The target is a mean nearest-neighbour distance of 2.65 Å for Rh (fcc), with a tolerance of 0.01 Å. The setting varied is shear strain between [110] and [001]. Each run is a PBEsol calculation in VASP 6.6.1. Runs are available only at 0, +2.25, +4.5 and +6.75 %.

Starting at 0 % gives a value of 2.67 Å. The search began at the end of the range. That first value was too high. So the remaining settings all lie on one side. Next comes +4.5 %, which gives 2.63 Å. A straight line through the last two runs reaches the target at about +2.2 %. The nearest available setting is +2.25 %. It gives 2.65 Å. The result meets the target within the tolerance. No further runs are needed.